On the share of Au replaced by Ag required for a chosen density in Au (P6_3/mmc)

This study identifies, by calculation, the share of Au replaced by Ag required for the density of Au (P6_3/mmc) to equal 16.9 g/cm³ within 0.3 g/cm³. All runs use EAM as implemented in LAMMPS 22 Jul 2025. No settings other than 0, 25, 50 and 75 % were included in the calculations.

A first run is performed at 75 % and gives 12.7 g/cm³. With the extreme setting yielding an insufficient value in the first run, the remaining candidates all lie on a single side. The subsequent calculation at 25 % returns 17.1 g/cm³. Agreement with 16.9 g/cm³ is thus achieved within the tolerance, concluding the search after two runs. Interpolating between the calculated points, the target of 16.9 g/cm³ itself would be attained at about 27.3 %.